The mean nearest-neighbour distance of ZnSnB4 (Pmmm) should come to 2.00 Å, within 0.01 Å. The pressure that achieves this is sought with PBEsol in GPAW 26.7.0. Runs are possible only at 0, 4, 8 and 16 GPa.

At 0 GPa, the first result is 2.04 Å. Current value: too high. It is known that pressure usually brings the atoms closer together. Accordingly, 4 GPa comes next and gives 2.02 Å.

The last two results, joined by a straight line, point to about 8.0 GPa. At 8 GPa, the closest setting, the value is 2.00 Å. That is within the tolerance of the target, so the search ends.